Which of 12 crystals that contain oxygen has an elastic constant C13 of 91.80 GPa, within 3.00 GPa? We calculate the elastic constant C13 of one candidate at a time with PBEsol in the unnamed code.

From earlier calculations, the volume per atom of each candidate is known. The values are as follows.

| candidate | structure | volume per atom (Å³) |
|---|---|---|
| AlBiO3 | R3c | 11.01 |
| TiO2 | P6_222 | 19.63 |
| Mg2HfSiO6 | R3 | 9.96 |
| KLiO | I4/mmm | 19.41 |
| Mg3CdSiSnO8 | R3m | 11.08 |
| AlInO3 | R3c | 10.20 |
| Ba3BPO3 | P6_3/mmc | 21.63 |
| Mg2ZrTiO6 | P4/mmm | 12.25 |
| LiPbBO4 | I-4 | 11.69 |
| BaAlBO3F2 | P-62c | 11.94 |
| TaCuO3 | R-3c | 10.92 |
| Sr2HfTaO6 | P4/mmm | 13.39 |

The search draws on a trend in earlier results for crystals that contain oxygen. Those with a larger volume per atom mostly show a lower elastic constant C13.

Ba3BPO3 goes first, with an elastic constant C13 of 25.72 GPa. To raise the value, we try Sr2HfTaO6, with a volume per atom of 13.39 Å³, which is smaller. It returns 83.86 GPa. A linear estimate from the last two results points to a volume per atom near 12.26 Å³. The closest candidate left is Mg2ZrTiO6, at 12.25 Å³, which yields 91.05 GPa. The result meets the target of 91.80 GPa, so this crystal is the answer.